Question: for which biaxial strain in the (001) plane is the mean nearest-neighbour distance of CdCu2SnS4 (I-42m) equal to 2.362 Å, within 0.001 Å? I settle it with calculations at the SevenNet-l3i5 level in SevenNet. Only the following settings can be computed: -2.4, -1.2, 0, +1.2 and +2.4 %.

I start at 0 %, which gives 2.375 Å.

-2.4 % is the next setting I try, because the value is too high and stretching a crystal usually moves its atoms apart. It yields 2.362 Å.

With this I have met the target of 2.362 Å after two runs.